Calculations with PET-OMat-S in UPET 0.3.1, one candidate at a time, are to find which of 16 crystals that contain hafnium has a density of 11.5 g/cm³ within 0.3 g/cm³. Already known for each candidate is the mean atomic mass, listed as follows.

```
candidate,structure,mean atomic mass (u)
HfAlWC,P-6m2,100.3
HfAlSiC,R3m,61.4
Zr7HfN8,P2/m,58.1
ZrHf2TiO8,I-4,52.0
ZrHfSn2O8,Pm,52.9
HfNi3,R-3m,88.6
HfPbS3,Pnma,96.4
Hf2CoCuSn2,P3m1,119.5
ZrHfTi2Si4Ge4,P2,64.0
HfTiNbN3,Imm2,60.2
ZrHfSi2O8,P422,37.8
ZrHfAlPt,F-43m,122.9
Hf3TiZnAu,Cm,140.9
HfC5N8,I-4,25.0
ZrHfSiGeO8,I-4m2,41.5
Hf3GeO8,P-4m2,61.3
```

Among crystals that contain hafnium, a higher mean atomic mass has mostly come with a higher density in earlier results, which guides the selection.

First, HfTiNbN3 is calculated, giving 9.2 g/cm³. The result is too low, which points to a higher mean atomic mass. The next candidate is therefore HfNi3, with a mean atomic mass of 88.6 u, and it gives 11.5 g/cm³. The result meets the target of 11.5 g/cm³ within the tolerance, so this is the crystal sought.